At which biaxial strain in the (001) plane does the in-plane stress of GaP (zinc blende) reach -1.37 GPa, within 0.30 GPa? To answer this, we ran PET-OMAD-S calculations in UPET. Runs exist for -2.4, -1.2, +1.2 and +2.4 % and for no other settings.

A first calculation at +2.4 % comes out at 2.67 GPa. So far the result is too high. We know that more stretching needs more tensile stress, so the search moves to -1.2 %. That run gives -1.53 GPa. That counts as a match for the target, and the search ends here after two runs. Between the runs, an interpolated estimate for exactly -1.37 GPa is about -1.06 %.